At which pressure does the lattice parameter c of H4CSN2 (Pnma) come to 5.23 Å, within 0.01 Å? The search answers this with r2SCAN+D3(BJ) calculations in the unnamed plane-wave code. Calculations are available only at 0, 2, 4, 6 and 8 GPa.

At 2 GPa, the first run gives 5.29 Å. A result that is too high calls for a change of setting. The change is chosen because pressure usually shortens the lattice parameters. 4 GPa is taken next. It yields 5.26 Å. The last two runs define a straight line. It meets the target at about 6.0 GPa. The next run is at 6 GPa, the nearest available setting, and gives 5.23 Å. This value is close enough to the target. The search is complete.

For reference, the following table gives every run in the order in which it was made.

```
pressure (GPa),c (Å)
2,5.29
4,5.26
6,5.23
```